At which biaxial strain in the (0001) plane does the density of PbSb2O6 (P-31m) come to 6.98 g/cm³, within 0.01 g/cm³? I used PBEsol calculations in GPAW to find out. I can only run the calculation at the following settings: -1, 0, +1 and +2 %.

The first run, at 0 %, gives 6.92 g/cm³.

The current value is too low. From physics, stretching a crystal usually lowers its density. The next setting is therefore -1 %, and there the value is 6.98 g/cm³.

That result lies close enough to the target of 6.98 g/cm³, and the search stops after two runs.